For CaTe (rock salt), the biaxial strain in the (001) plane is varied until the mean nearest-neighbour distance is 3.0336 Å within 0.0060 Å. Each run is a PBEsol calculation in VASP 6.6.1. Possible settings: -3.6, -2.4, -1.2 and 0 % only.

At -2.4 % the result is 3.0742 Å.
Current result too high, and stretching a crystal usually moves its atoms apart, so the search moves to -3.6 %. Result: 3.0364 Å.
The search ends with this run, as the result lies within the tolerance.